From 11 films with (111) faces that contain nickel, a crystal is to be identified whose maximum atomic spin moment is 0.7 μB, within 0.1 μB. The maximum atomic spin moment is obtained one candidate at a time from PBE calculations in FLEUR. All calculations use crystal structures that had previously been relaxed with PBEsol.

The density of states near the Fermi level of each candidate is known from earlier calculations and is listed below.

| candidate | crystal structure | film | DOS within 0.2 eV of the Fermi level (states/eV per atom) |
|---|---|---|---|
| Co2Ni3(111) | – | 10 Å, Co at the surface | 1.266 |
| Fe2Ni3Pt3(111) | – | 8 Å, Pt at the surface | 0.746 |
| Fe3Ni(111) | Cu3Au type | 8.0 Å | 1.216 |
| Ni3Au2(111) | – | 10 Å, Au at the surface | 1.189 |
| Fe3Ni2Pt3(111) | – | 8 Å, Pt at the surface | 0.834 |
| Ni(111) | fcc | 8.0 Å | 1.700 |
| MnNi3(111) | – | 8 Å, Ni at the surface | 1.151 |
| Fe2Ni3(111) | – | 10 Å, Fe at the surface | 1.337 |
| Mn2Ni3Pd3(111) | – | 8 Å, Pd at the surface | 1.070 |
| FeNi3(111) | Cu3Au type | 8.1 Å | 0.800 |
| Fe2Ni3Pd3(111) | – | 8 Å, Pd at the surface | 0.752 |

Among films with (111) faces that contain nickel, the maximum atomic spin moment has in earlier results mostly fallen as the density of states near the Fermi level rises, and the search is guided accordingly.

1. Starting with Fe3Ni2Pt3(111), the calculated maximum atomic spin moment is 2.7 μB.
2. To lower the result, the search moves to a higher density of states near the Fermi level: Fe2Ni3(111), with 1.337 states/eV per atom, gives 2.5 μB.
3. The value is too high. Taking Ni(111) next, whose density of states near the Fermi level is 1.700 states/eV per atom and thus higher, gives 0.7 μB.

The result matches the target of 0.7 μB within the tolerance, so this crystal is the one looked for, found after three runs.